# Search over share of P replaced by As for a target lattice parameter c in Be2SiGeP4 (I-4)

This section follows a search for the share of P replaced by As that brings the lattice parameter c of Be2SiGeP4 (I-4) to 10.27 Å, with a tolerance of 0.02 Å, based on HSE06 runs in VASP 6.6.1. Runs are available at 0, 25, 50, 75 and 100 % and at no other settings, which means the setting in question can only be one of these.

At 75 %, the first value obtained is 10.61 Å. As the result is too high and the direction of change is not yet known, the next run is placed at 50 %, which yields 10.48 Å.

A straight line through the last two runs reaches the target at about 10 %, so the nearest available setting, 0 %, is taken next and gives 10.27 Å. That is close enough to 10.27 Å to fall within the tolerance, and no further runs were needed.